This search aims to find which of 9 crystals of space group P6_3mc reaches an elastic constant C12 of 94 GPa, to within 3 GPa. The calculations use PBE in VASP, one crystal after another. The table below gathers the mean nearest-neighbour distance of each candidate, taken from earlier calculations.

```
candidate,mean nearest-neighbour distance (Å)
MgCd2Te3,2.844
CaIn2SbP,2.827
SiC,1.894
SrIn2SbP,2.863
MgHgTe2,2.837
Ga2InN3,1.993
CdS,2.570
BaIn2SbP,2.907
GeSiC2,1.915
```

In earlier calculations on crystals of space group P6_3mc, a larger mean nearest-neighbour distance has mostly been accompanied by a lower elastic constant C12, which gives the search a sensible direction.

To start with, SiC is calculated and gives 104 GPa. That is too high, so the next candidate should have a larger mean nearest-neighbour distance: Ga2InN3, with 1.993 Å. It gives 96 GPa. This is within the tolerance of the target value, so this crystal is the answer.